We determine the shear strain between [0001] and [1-100] at which Ti3Al (P6_3/mmc) has a mean nearest-neighbour distance of 2.8169 Å. The tolerance is 0.0007 Å. Calculations use PET-MAD-S 1.6 as implemented in UPET. Calculations are available only at 0, +1.2, +2.4 and +3.6 %.

We start at 0 %. This gives 2.8246 Å.
The opening run, at an extreme setting, returns too high a value. This leaves settings on one side only. With +2.4 %, the result is 2.8171 Å.
With this result inside the tolerance, the search stops.